A crystal with an ionisation energy of 3.975 eV, within a tolerance of 0.100 eV, is sought among 9 films with (010) faces that contain oxygen. Calculations are performed one crystal at a time, with PBE in VASP. The band gap of each candidate is known from earlier calculations and is listed below.

| candidate | crystal structure | film | band gap (eV) |
|---|---|---|---|
| AlIn2Cu3O6(010) | C2/m | 9.6 Å | 0.30 |
| ZrO2(010) | Pca2_1 | 15.3 Å | 3.29 |
| HfNbO4(010) | Pmmn | 7.2 Å | 0.15 |
| SrCO3(010) | Pnma | 10.3 Å | 3.65 |
| MgZn2O3(010) | Imm2 | 4.9 Å | 1.84 |
| La2S2O(010) | Pnma | 4.1 Å | 2.74 |
| GeSnO4(010) | Pmn2_1 | 9.3 Å | 1.46 |
| SnO2(010) | Pbcn | 11.7 Å | 0.94 |
| YTaO4(010) | P2/c | 16.6 Å | 4.07 |

Among films with (010) faces that contain oxygen, a larger band gap has mostly been found together with a higher ionisation energy in earlier results, and the search is guided accordingly.

Starting with MgZn2O3(010), a value of 5.856 eV was obtained. To bring the value down, the search moved to a smaller band gap: HfNbO4(010), with 0.15 eV, gave 3.329 eV. A linear estimate from the last two points places the target near a band gap of 0.58 eV. The closest remaining candidate is AlIn2Cu3O6(010), at 0.30 eV, which yielded 4.231 eV. The range from 0.15 eV to 0.30 eV is indicated for the band gap of the wanted crystal by the results so far and by the rule used to guide the search. No untried candidate is found in that range, so the search is closed without a result. The closest value obtained was that of AlIn2Cu3O6(010), 4.231 eV.